# Screening of crystals of three elements for a target minimum direct gap

Among 10 crystals of three elements, a crystal with a minimum direct gap of 2.72 eV (tolerance 0.20 eV) was sought. Each candidate was calculated in turn with TASK in GPAW. The geometries used were taken from prior relaxations with r2SCAN.

Known values of the mean atomic mass for the candidates are tabulated below.

| candidate | mean atomic mass (u) |
|---|---|
| AlInP2 (I-42d) | 50.9 |
| K3TeF (Pm-3m) | 52.8 |
| AlAgSe2 (I-42d) | 73.2 |
| AlAuSe2 (I-42d) | 95.5 |
| TaRuBi (half-Heusler) | 163.7 |
| Pb2SeS (P-4m2) | 131.4 |
| AlCuSe2 (I-42d) | 62.1 |
| LiMgSb (P6_3mc) | 51.0 |
| Si3GeO8 (P2/m) | 23.7 |
| TlBiSe2 (R-3m) | 142.8 |

For crystals of three elements, earlier results indicated that the minimum direct gap was mostly smaller where the mean atomic mass was higher. The search made use of this.

1. A first calculation for LiMgSb returned 3.16 eV.
2. To bring the value down, a higher mean atomic mass was needed. AlAgSe2, at 73.2 u, was calculated and returned 2.78 eV.

This crystal matched the requirement, and the search ended after two runs.